## Sb2Te3 (R-3m): matching a target lattice parameter a by varying the pressure

We searched for the pressure that gave Sb2Te3 (R-3m) a lattice parameter a of 4.228 Å, within 0.009 Å. The calculations used PBE+D3(BJ) in GPAW. The available settings were 0, 1.5, 3 and 6 GPa. No others could be used.

At 0 GPa, the first run gave 4.264 Å.

Pressure usually shortens the lattice parameters. The value so far was too high, so this fixed the side to search. We ran 1.5 GPa and obtained 4.224 Å.

That fell within the tolerance. No further run was needed.

The runs, interpolated, put exactly 4.228 Å at about 1.35 GPa.